The question is at which biaxial strain in the (001) plane the volume per atom of MnS2 (Pnnm) reaches 14.906 Å³, within 0.050 Å³. We answer it with PBE calculations in Quantum ESPRESSO. Any run has to use one of 0, +1.5, +3 and +4.5 %. Settings in between are not available.

At +4.5 % the result is 15.301 Å³.

The current value is too high, and stretching a crystal usually gives it more volume. So the next run uses +3 %. The result is 14.903 Å³.

The result matches 14.906 Å³ within the tolerance, which ends the search after two runs.